**Adjusting the ionisation energy of ZnH2O2 (single layer) by biaxial strain in its plane**

This section describes a search for the biaxial strain in its plane that brings the ionisation energy of ZnH2O2 (single layer) to 4.219 eV, within 0.007 eV. All runs use PBE+D3 in SIESTA. Calculations are available only at the following settings: 0, +0.5, +1 and +2 %.

The first run, at 0 %, gives 4.085 eV. With the first run placed at the limit of the range and its value below the target, the choice of direction is fixed. The workflow proceeds to +1 %, for which the result is 4.154 eV. From the last two points, a linear estimate puts the target at roughly +1.94 %. Using +2 %, the nearest available setting, the calculation gives 4.219 eV. This is sufficiently close to 4.219 eV, and the search concludes at this point.

A complete record of the runs described above, in the order of execution, is given below.

\begin{tabular}{lr}
\hline
strain (\%) & ionisation energy (eV) \\
\hline
0 & 4.085 \\
1 & 4.154 \\
2 & 4.219 \\
\hline
\end{tabular}